**Which of the crystals that contain zirconium has the target minimum direct gap?**

This search covers 10 crystals that contain zirconium. The goal is a minimum direct gap of 6.36 eV within 0.20 eV, and we calculate candidates one at a time using HSE06@PBE in GPAW 26.7.0. The crystal structures used here had been relaxed beforehand with PBEsol. For every candidate, the mean atomic mass is known in advance. Here they are:

```
candidate   structure  mean atomic mass (u)
ZrSi3O8         P-4m2                    25
Zr3HfO8            Pm                    48
BaCaZr2O6        Amm2                    46
ZrHf2Ge3N8         P1                    56
BaZrO3         I4/mcm                    55
LiZr2BiO6        C2/m                    49
ZrSiO4           Cmmm                    31
LiZr2BiO6        Pmm2                    49
ZrHf3Se8        P-4m2                   105
ZrSn3S8          R-3m                    59
```

Among crystals that contain zirconium, a higher mean atomic mass has mostly gone with a smaller minimum direct gap in earlier results. We use that to guide the choice.

We start with ZrHf2Ge3N8, which gives a minimum direct gap of 3.51 eV. Too low a value calls for a lower mean atomic mass. The candidate ZrSiO4, with 31 u, is calculated next and gives 3.40 eV. The result for ZrSiO4 moved away from the target, against the rule of thumb, so the mean atomic mass is clearly not all that counts. We carry on with the search. Since the last result was too low, a candidate with a lower mean atomic mass was taken. For ZrSi3O8 (25 u), 6.44 eV was obtained. With that, the crystal we were after is found, after three runs.